# Matching a wanted maximum zone-centre phonon frequency without LO shift within crystals that contain copper

Among 9 crystals that contain copper, we look for one with a maximum zone-centre phonon frequency without LO shift of 207 cm⁻¹, within 3 cm⁻¹. Each candidate is calculated in turn with EAM in LAMMPS.

Each candidate's mean atomic mass is already available, as listed here.

```
candidate           mean atomic mass (u)
Fe6NiCu (P4/mmm)                    57.2
CuAgPt (P3m1)                      122.2
Cu3Pt (Cu3Au type)                  96.4
NiCu2Ag (P4mm)                      73.4
TaAlCuPt (F-43m)                   116.6
FeCo2Ni4Cu (Pmm2)                   59.0
CoCu2Ag (P2)                        73.5
Co2CuAg (P3m1)                      72.3
NiCuMo (P3m1)                       72.7
```

For crystals that contain copper, previous calculations show a trend: as the mean atomic mass rises, the maximum zone-centre phonon frequency without LO shift mostly falls. A higher mean atomic mass therefore suggests a lower maximum zone-centre phonon frequency without LO shift.

We begin with Co2CuAg. Its maximum zone-centre phonon frequency without LO shift comes out as 285 cm⁻¹. This is too high, so a crystal with a higher mean atomic mass is next: CuAgPt, with 122.2 u. It gives 207 cm⁻¹. The search stops here, since this crystal meets the requirement. It took two runs.